The task was to find the pressure that brought the density of Ga2InBN4 (P3m1) to 6.045 g/cm³, within 0.020 g/cm³. Each run was an r2SCAN calculation done in the unnamed code. We could only run calculations at 0, 4, 8 and 12 GPa, so we limited the search to these settings.

The first run, at 12 GPa, gave 6.395 g/cm³.

At this point the value was too high. We knew that pressure raises the density, so we chose 8 GPa as the next setting, on the side that this pointed to. It gave 6.282 g/cm³.

Using a linear estimate from the last two runs, we expected the target at about -0.4 GPa. The run at 0 GPa, the nearest available setting, gave 6.039 g/cm³.

That result fell within the tolerance of the target, and we ended the search after three runs.